Calculations with PBE in VASP are used to find the pressure at which Nb2VSi5Ge (I4mm) has a volume per atom of 13.809 Å³, within 0.040 Å³. The available settings are limited to 0, 3, 6 and 9 GPa.

A value of 14.496 Å³ results from the initial run at 0 GPa. The value obtained so far is too high. Since pressure lowers the volume per atom, 6 GPa was run next, and 14.006 Å³ was obtained. A straight line through the last two runs reaches the target at about 8.4 GPa. The nearest available setting, 9 GPa, gives 13.791 Å³. The tolerance is met, and the search is concluded after three runs.